My goal was a volume per atom of 11.599 Å³ for Mn3SnC (Pm-3m), within 0.030 Å³, by adjusting the biaxial strain in the (001) plane. I did the calculations in VASP 6.6.1 at the PBE level. The settings available to me are -2, -1, 0, +1 and +2 %, and nothing in between.

I began with −2 %, which gave 11.434 Å³. The value so far was too low. Since stretching a crystal usually gives it more volume, I knew which side to go to, and the next run at 0 % gave 11.765 Å³. Following a straight line through the last two results, I expected the target near −1.0 %. So I tried −1 %, the nearest setting, and got 11.597 Å³. That falls within the tolerance, so I did not need further runs. It took three runs in all.